Problem: at which strain along [110] under uniaxial stress does the uniaxial stress of SiGeSn2 (P-4m2) reach -0.28 GPa, within 0.06 GPa? We answer this with calculations using PBE in CP2K. Only the settings -1, -0.5, +0.5 and +1 % are available for the calculations.

Step 1: run at -1 %. The value is -0.55 GPa.

Physics helps here: more stretching needs more tensile stress. The current value is too low. So we move to -0.5 %. Its result is -0.27 GPa.

The value matches the target within the tolerance. The search is complete after two runs.

Interpolation between the calculated points gives about -0.518 % for exactly -0.28 GPa.